### Finding the strain along [001] under uniaxial stress at which LaC2 (I4/mmm) has the desired volume per atom

For LaC2 (I4/mmm), the strain along [001] under uniaxial stress is sought at which the volume per atom equals 16.621 Å³ to within 0.020 Å³. The calculations use PBEsol in GPAW 26.7.0. Runs may be made at -0.8, 0, +0.8 and +1.6 %. No other settings are possible.

At 0 %, the first calculation yields 16.456 Å³. The value obtained is too low. Physically, stretching a crystal usually gives it more volume. The search accordingly proceeds to +1.6 %, with a result of 16.660 Å³. Since the results at 0 % and +1.6 % bracket the target, +0.8 % is taken next. The result is 16.558 Å³. Neither +0.8 % nor +1.6 % gives a result within the tolerance, although the target of 16.621 Å³ lies between them and no setting exists between the two. Of these, +1.6 % is closer, with 16.660 Å³. By a straight line between the two results, the target would be reached at about +1.29 %.

For reference, the runs are collected in the following table in the order carried out.

```
strain (%)  volume per atom (Å³)
0                         16.456
1.6                       16.660
0.8                       16.558
```